Calculations with PBE in CP2K 2026.2 are used to find the strain along a shortest lattice vector under uniaxial stress at which the band gap of WSeS (single layer) matches 1.63 eV, with a tolerance of 0.01 eV. Runs were possible at 0, +0.75, +1.5 and +2.25 % only, and the discussion below is confined to these settings.

The first calculation, at +1.5 %, gives 1.59 eV. Because the value is too low and one run does not show which way to move, a second setting, +0.75 %, is tried. The result there is 1.63 eV. This lies within the tolerance, and the search therefore ends after two runs.